# Search over thickness of a film with (10-11) faces for a target density of states near the Fermi level of MgB2 (P6/mmm)

Calculations with the unnamed code at the r2SCAN level are used to find the thickness of a film with (10-11) faces at which MgB2 (P6/mmm) has a density of states near the Fermi level of 0.225 states/eV per atom ± 0.002 states/eV per atom. Runs exist for 6.3, 8.5, 10.6 and 12.7 Å only. Other settings are not covered.

A first calculation at 12.7 Å gives 0.222 states/eV per atom.

After the first run, at a boundary setting, the value fell short of the target. The search continues on the one remaining side with 8.5 Å, which yields 0.234 states/eV per atom.

Between 8.5 Å and 12.7 Å lies the target. The intermediate setting 10.6 Å gives 0.226 states/eV per atom.

The result matches 0.225 states/eV per atom within the tolerance. The search ends after three runs.